## A target volume per atom among crystals of four elements

We look for a volume per atom of 10.012 Å³, within 0.700 Å³, among 10 crystals of four elements. The candidates are calculated one after the other with r2SCAN, run in GPAW. The mean atomic mass is already known for every candidate. It is listed below.

```
candidate,mean atomic mass (u)
In2Ni6BiSb (Pmm2),91.3
Al2Ga3InAs6 (P3m1),69.0
RbSr3AsSe2 (P4/mmm),83.0
CdCu2SiTe4 (I-42m),97.2
SrCaPd8Sn4 (I422),103.8
ScAl2InAs4 (I4/mmm),64.2
K2SnPbH6 (P4/mmm),41.0
YAl2InO6 (R32),35.4
ZrAl2PbO6 (P4/mmm),44.8
CdCu2SnSe4 (I-42m),84.3
```

We can make use of earlier results for crystals of four elements. In those, the mean atomic mass and the volume per atom mostly rise together, so a higher mean atomic mass points to a larger volume per atom. We start the search with ScAl2InAs4 and obtain 20.337 Å³. The value is above the target. We therefore choose YAl2InO6, which has a lower mean atomic mass of 35.4 u, and obtain 10.064 Å³. That value is near enough to the target, and we stop here with this crystal.